Picking one of the crystals of space group R-3m by its maximum zone-centre phonon frequency without LO shift

The goal is a maximum zone-centre phonon frequency without LO shift of 173 cm⁻¹, within 20 cm⁻¹. The candidates are 11 crystals of space group R-3m. We calculate them one after the other with PBE, using the unnamed code.

Earlier calculations provide one more number per candidate, the volume per atom. See the table.

```
candidate  volume per atom (Å³)
Hg2BiBr                    31.3
Sc4GaN5                    11.1
SrPbCl4                    29.2
Y2ScAlN4                   12.4
CsS2O6                     11.5
In2Ni3Cu3                  13.7
Ge2B13                      9.4
TiSn3S8                    23.6
ZrSn3S8                    24.5
RbKCu2O3                   25.4
HfSn3S8                    24.4
```

This rule holds for crystals of space group R-3m in earlier results: if the volume per atom is larger, the maximum zone-centre phonon frequency without LO shift is mostly lower. It guides the search.

We start with Ge2B13. Its maximum zone-centre phonon frequency without LO shift comes out as 929 cm⁻¹.

The result is too high. Next comes a crystal with a larger volume per atom. We take Hg2BiBr (31.3 Å³) and get 74 cm⁻¹.

A straight line through the last two results puts the target at a volume per atom of about 28.8 Å³. Of the crystals left, SrPbCl4 comes nearest, with 29.2 Å³. It gives 172 cm⁻¹.

So this crystal is the one we wanted. We stop.